The aim is a minimum direct gap of 2.211 eV for ScNbO4 (P-4m2), within 0.007 eV, by changing the pressure. Each setting was calculated with PBEsol, using VASP. Since the calculations can only be done at 0, 5, 10 and 20 GPa, the question really comes down to which of these settings gets closest.

At 0 GPa, the starting point, the result is 2.175 eV. Starting at an extreme setting has a useful consequence here: the value was too low, so every remaining candidate lies on the same side. The next run used 5 GPa and returned 2.215 eV. This is close enough to the target of 2.211 eV, and the search ends after two runs.